**Controlling the electron affinity of WMoS4 (single layer) through the biaxial strain in its plane**

Which biaxial strain in its plane brings the electron affinity of WMoS4 (single layer) to 3.59 eV, within 0.02 eV, was established by successive PBE0@PBE calculations with GPAW. The crystal structures used in these calculations had previously been relaxed with r2SCAN. Calculations are available only at -1, -0.5, 0, +0.5 and +1 %, so the search is confined to these settings.

Starting at +0.5 %, the calculation gives 3.56 eV.
The result lies below the target. To find out which way to go, a further run at 0 % was performed, which gives 3.47 eV.
A step in the opposite direction, to +1 %, yields 3.65 eV.
Between +0.5 % and +1 %, two adjacent settings among those available, the result passes through the target of 3.59 eV without either one falling within the tolerance. Of these, +0.5 % is closer, at 3.56 eV, and linear interpolation suggests the target would be met at about +0.67 %.